For ZrSe2 (R-3m), which biaxial strain in the (0001) plane gives a strain normal to the plane of −0.466 %, within 0.080 %? I find out by running rev-vdW-DF2 calculations in Quantum ESPRESSO. For this exercise, runs are possible at -1.5, -0.75, +0.75 and +1.5 % only.

My first run, at −1.5 %, gives 0.710 %. The current result is too high. I use the fact that a crystal that is stretched in a plane usually gets thinner across it to choose the side, and run +0.75 %. The result is −0.421 %. The result lies within the tolerance, so I am done after two runs.